Finding the share of Si replaced by Pb at which Si2GeSn (Pmm2) has the wanted lattice parameter c

We want to find the share of Si replaced by Pb at which the lattice parameter c of Si2GeSn (Pmm2) comes to 5.7910 Å, to within 0.0400 Å, using PBEsol calculations in GPAW 26.7.0. The calculations can be done at 0, 25, 50, 75 and 100 % and at no other settings.

The first run, at 25 %, gives 5.9538 Å. Too high, and with one run we do not know in which direction to change the setting. The second run, at 75 %, gives 6.3138 Å. The last two runs define a straight line that crosses the target at about 2 %. At 0 %, the closest setting we can use, the result is 5.7952 Å. That meets the target of 5.7910 Å within the tolerance, which ends the search after three runs.